Among 13 crystals that contain indium, one with a band gap of 1.1 eV to within 0.1 eV was sought. Candidates were calculated one at a time with r2SCAN in VASP 6.6.1. Prior to computing the properties, each structure was relaxed with PBE. Each candidate's mean atomic mass, known before the search, is shown below.

```
candidate     structure  mean atomic mass (u)
Al4Ga2InAs6P         Cm                    60
Na2In3Pb3          Pmmm                   127
AlGaIn2P4          P3m1                    56
InAgMo2O8           I-4                    45
AlGaIn2N4          P3m1                    48
ScIn2N3          Cmc2_1                    53
Al2In2SbAs2P         Pm                    73
GaIn3O6              Cm                    51
InCoNi         P6_3/mmc                    77
AlGaInAs3            Cm                    73
In2AsP            P2_13                    84
Y2Sc3InSb6           Cm                    97
GaInAsP            P3m1                    73
```

Since, for crystals that contain indium, a higher mean atomic mass has mostly been found together with a smaller band gap, this trend served as a guide for the choice.

First in line is Na2In3Pb3, yielding 0.0 eV.

Below target. Next is In2AsP, chosen for its lower mean atomic mass (84 u), with the result 0.0 eV.

Since the value is below the target, the next choice is InAgMo2O8, whose mean atomic mass is lower at 45 u. The result is 1.1 eV.

The search thus ends with this crystal, which meets the target within the tolerance.